# Screening crystals that contain tellurium for a target longitudinal speed of sound

Target: a longitudinal speed of sound of 3.980 km/s, within 0.090 km/s, among 13 crystals that contain tellurium. Each candidate is calculated in turn with PET-MAD-S 1.6 in UPET.

From earlier calculations, the volume per atom of each candidate is:

```
candidate           volume per atom (Å³)
Zn4TeS3 (P3m1)                     21.71
Sc2GeTe (R-3m)                     23.33
Zn3CdTe2Se2 (Fmm2)                 27.04
Zn5Te3Se2 (R3m)                    26.17
Cd4TeSe3 (P-43m)                   30.42
Cd5TeS4 (R3m)                      27.09
CaAlInTe2S2 (C2)                   31.10
NaAuTe (P6_3/mmc)                  26.81
Sn2Bi2Te5 (Cm)                     35.45
Cd6Te3Se2S (C2/m)                  25.01
Mg6TeSeS4 (P3m1)                   24.90
HgPbTe2 (P4/mmm)                   31.99
KLaTe2 (R-3m)                      39.04
```

For crystals that contain tellurium, earlier results link a larger volume per atom to a lower longitudinal speed of sound in most cases. The choice of candidates follows that trend. Run 1: Zn4TeS3, with 4.802 km/s. That is too high, so a crystal with a larger volume per atom is next: NaAuTe, with a volume per atom of 26.81 Å³. It gives 2.641 km/s. Drawing a straight line through the last two points places the target near a volume per atom of 23.65 Å³. Sc2GeTe (23.33 Å³) is nearest among those left and gives 4.959 km/s. From the last two results, a linear estimate calls for a volume per atom of roughly 24.80 Å³. Next is Mg6TeSeS4, with 24.90 Å³, returning 5.359 km/s. Contrary to the trend, Mg6TeSeS4 moves the result away from the target. The search proceeds with volume per atom as a rough guide only. Next, Zn5Te3Se2, picked for its larger volume per atom of 26.17 Å³ because the last value was too high. It returns 3.971 km/s. That matches the target of 3.980 km/s, and the search ends after five runs.